Goal: find the pressure at which the mean nearest-neighbour distance of GaAl3N4 (P-4m2) reaches 1.8839 Å, within 0.0030 Å. Calculations with MACE-MPA-0+D3(BJ) in MACE 0.3.16 answer this. We can run at 0, 5, 10, 15 and 20 GPa, nothing in between.

Starting at 0 GPa: 1.8979 Å.

Next run: 5 GPa, chosen because the value is too high and pressure usually brings the atoms closer together. It gives 1.8828 Å.

Target reached within the tolerance after two runs, so no further runs are needed.

Interpolated between runs, the point of exactly 1.8839 Å lies near 4.64 GPa.